# Screening crystals of four elements by band gap

The aim is to find, among 11 crystals of four elements, one with a band gap of 5.246 eV, give or take 0.100 eV. Candidates are calculated one by one with SCAN in VASP 6.6.1. The structures used here had been relaxed beforehand with a different method, HSE06.

For every candidate, the mean atomic mass is known in advance, as the table shows.

| candidate | mean atomic mass (u) |
|---|---|
| AlCu2BS4 (I-4) | 36.6 |
| MgAg2SnTe4 (I-42m) | 108.6 |
| MgAg2SnTe4 (Ama2) | 108.6 |
| Cs3RbPb4Br12 (Im-3m) | 113.6 |
| Zr2HfTiS8 (C222) | 55.4 |
| AlGa3Ag4Se8 (C2) | 81.2 |
| AlGa3Ag4Te8 (C2) | 105.5 |
| Ba2TaBiO6 (C2/m) | 76.1 |
| Zr2HfTiO8 (Cmm2) | 44.7 |
| Zn2InCuS4 (I-42m) | 54.7 |
| LaYSi2O7 (C2/m) | 36.0 |

Among crystals of four elements, a higher mean atomic mass has mostly gone with a smaller band gap in earlier results. That is used here to pick candidates.

The search opens with AlGa3Ag4Te8, and the result is 0.660 eV.

The result is below the target. Moving to a lower mean atomic mass, we try LaYSi2O7 (36.0 u), which gives 5.218 eV.

That is a match, which ends the search after two runs.